Biaxial strain in the (100) plane required for a given volume per atom of KLaZr2O6 (I-42m)

For KLaZr2O6 (I-42m), the biaxial strain in the (100) plane is varied until the calculated volume per atom equals 14.79 Å³ within 0.04 Å³. All runs use MACE-MPA-0 in MACE. Calculations are available only at the following settings: 0, +1.5, +3 and +4.5 %.

The search begins at +3 %, which gives 14.70 Å³.

The value so far is too low. Since stretching a crystal usually gives it more volume, the next run uses +4.5 %, which gives 14.92 Å³.

Although the results for +3 % and +4.5 % enclose the target of 14.79 Å³, neither lies within the tolerance, and no setting between them is available. The closest result is 14.70 Å³, obtained with +3 %. A linear estimate puts the required setting at about +3.6 %.